Selecting from crystals of four elements by maximum zone-centre phonon frequency without LO shift

Calculations with MACE-MPA-0 in MACE, one candidate at a time, are to find which of 13 crystals of four elements has a maximum zone-centre phonon frequency without LO shift of 149 cm⁻¹ within 20 cm⁻¹. The table below lists the mean nearest-neighbour distance of every candidate, taken from earlier calculations.

```
candidate           mean nearest-neighbour distance (Å)
ZrTaSi2Ge2 (C2)                                  2.6649
BaHfTi2O6 (P4/mmm)                               2.0932
GaIn2W2C (Amm2)                                  2.4982
AlGaIn2Sb4 (P-42m)                               2.7361
LuInSi2O7 (C2)                                   1.7398
Sr2TiPbO6 (P4/mmm)                               2.1616
TiSbTe2Se2 (Pm)                                  2.6771
Na2La2Sb2O (Imm2)                                2.7057
GePb3TeSe3 (Cm)                                  2.8538
Ba2SrPb3O9 (Pm)                                  2.2991
Mg2HfSnO6 (R3)                                   2.0564
ScAl2InO6 (P2_1/c)                               1.8533
Ca2GaAuO4 (P4/mmm)                               2.1973
```

For crystals of four elements, earlier results show that a larger mean nearest-neighbour distance mostly goes with a lower maximum zone-centre phonon frequency without LO shift, and this guides the choice. The search starts with Ca2GaAuO4, which gives 605 cm⁻¹. Since the result is too high, AlGaIn2Sb4 is taken next, with its larger mean nearest-neighbour distance of 2.7361 Å. It gives 281 cm⁻¹. Too high. Moving to a larger mean nearest-neighbour distance, the next candidate is GePb3TeSe3 (2.8538 Å), which gives 159 cm⁻¹. This is the crystal in question, and no further candidates need be examined.